This section records a search among 8 crystals of space group P3m1 that contain phosphorus for one with a density of 3.80 g/cm³, with a tolerance of 0.08 g/cm³. Candidates are calculated one after another with SevenNet-0+D3(BJ) using SevenNet 0.13.0. The search is guided by the mean atomic mass, known for all candidates and given below.

| candidate | mean atomic mass (u) |
|---|---|
| LuZnAgP2 | 82.0 |
| AlInAsP | 61.9 |
| GaInAsP | 72.6 |
| Al2AsP | 40.0 |
| GaAlP2 | 39.7 |
| AlGa3In2P6 | 54.3 |
| Al2GaP3 | 36.1 |
| LiPO2 | 17.5 |

The choice is guided by earlier results for crystals of space group P3m1 that contain phosphorus: within that group, those with a higher mean atomic mass mostly show a higher density.

The search starts with GaInAsP, which gives 4.99 g/cm³.

The result is above the target, which points to a crystal with a lower mean atomic mass. AlGa3In2P6, whose mean atomic mass is 54.3 u, gives 4.13 g/cm³.

On a straight line through the two latest results, the target corresponds to a mean atomic mass of about 47.3 u. Among the remaining candidates Al2AsP is nearest, with 40.0 u. Its value is 3.09 g/cm³.

The search was closed after three runs without a match. On the results so far and the rule guiding the search, the crystal sought should have a mean atomic mass between 40.0 u and 54.3 u, yet none of the untried candidates falls within that interval. The closest value found was that of AlGa3In2P6, at 4.13 g/cm³.